Calculations with LDA in VASP were run to find the pressure that brought the lattice parameter a of InCu3 (P-3m1) to 2.756 Å within 0.003 Å. Only the settings 0, 2, 4 and 6 GPa were available for runs.

The search started at 6 GPa, which gave 2.751 Å.

The last result was too low. The next setting, 2 GPa, was chosen on the side indicated by the fact that pressure usually shortens the lattice parameters. It gave 2.782 Å.

A run at 4 GPa, between 2 GPa and 6 GPa, was made next because the target lay between their results. It gave 2.766 Å.

Between the neighbouring settings 4 GPa and 6 GPa the result crossed 2.756 Å, but no available setting came within the tolerance. The best result was 2.751 Å, from 6 GPa. A linear estimate placed the crossing near 5.3 GPa.